This entry records a search among 11 crystals of three elements for a minimum direct gap of 5.575 eV, within 0.200 eV. I run PBE0 in the unnamed plane-wave code for one candidate at a time. Before these calculations I relaxed the structures with PBE. Below are the candidates with their known mean atomic mass.

| candidate | structure | mean atomic mass (u) |
|---|---|---|
| K3Na2Br5 | I4/mmm | 56.3 |
| YTaO4 | P2/c | 55.6 |
| Mg2ZnO3 | P-3m1 | 27.0 |
| Al2Ga3Sb5 | R3m | 87.2 |
| Zr3HfS8 | P-4m2 | 59.1 |
| Mg2SeS | P-4m2 | 39.9 |
| ScGa3O6 | R3 | 35.0 |
| Ga4As3P | R3m | 66.8 |
| Al2Ga3P5 | R3m | 41.8 |
| CdHg5S6 | Pm | 109.0 |
| Sc3GaN4 | R-3m | 32.6 |

Earlier results for crystals of three elements show that those with a higher mean atomic mass mostly have a smaller minimum direct gap. I use this to guide the choice.

1. For Al2Ga3P5, the first candidate, I get 3.306 eV.
2. The value falls short, so the next candidate is Sc3GaN4, with the lower mean atomic mass of 32.6 u. I get 3.467 eV.
3. Too low, so I move to a lower mean atomic mass and pick Mg2ZnO3 (27.0 u). The result is 5.517 eV.

This crystal meets the target within the tolerance, and I stopped after three runs.